Calculations at the MACE-MPA-0+D3(BJ) level with MACE 0.3.16 were used to find the biaxial strain in the (0001) plane for which the density of Ga3InTe4 (P3m1) equals 5.464 g/cm³ to within 0.020 g/cm³. Runs can be performed only at the settings 0, +1, +2 and +3 %, and no intermediate values are accessible.

A value of 5.667 g/cm³ resulted from the initial run at 0 %. The value obtained so far was too high. Since stretching a crystal usually lowers its density, the search moved to +2 %, which gave 5.512 g/cm³. A linear estimate from the previous two runs suggests +2.6 %. Accordingly, +3 % was chosen as the nearest available setting, yielding 5.433 g/cm³. Although the target of 5.464 g/cm³ is bracketed by the results for the neighbouring settings +2 % and +3 %, both deviate from it by more than the tolerance. The best agreement is found for +3 %, with 5.433 g/cm³. By linear interpolation, the target would be reached at roughly +2.6 %.

All runs described above are listed in the following table in the order in which they were performed.

```
strain (%)	density (g/cm³)
0	5.667
2	5.512
3	5.433
```